**A search for a given density among crystals of two elements**

We search 10 crystals of two elements for a density of 6.06 g/cm³, within 0.30 g/cm³, using LAK calculations in VASP, one candidate after another. Below, the known mean atomic mass of each candidate is listed:

```
candidate,mean atomic mass (u)
ZnS (wurtzite),48.7
CdO (wurtzite),64.2
ScSb (rock salt),83.4
CaAl2 (cubic Laves),31.3
ZrGa3 (Cu3Au type),75.1
SiSn (R-3m),73.4
IrSi (P2_13),110.2
TaC (P6_3/mmc),96.5
MoP (WC type),63.5
Mg3As2 (P-3m1),44.6
```

In earlier results for crystals of two elements, crystals with a higher mean atomic mass mostly show a higher density. That is the rule used here to select candidates.

The search begins with ZnS, whose density is 3.97 g/cm³. Since the result is too low, we pick a crystal with a higher mean atomic mass, namely CdO (64.2 u), and get 6.22 g/cm³. Here the search ends, since this is the crystal we wanted.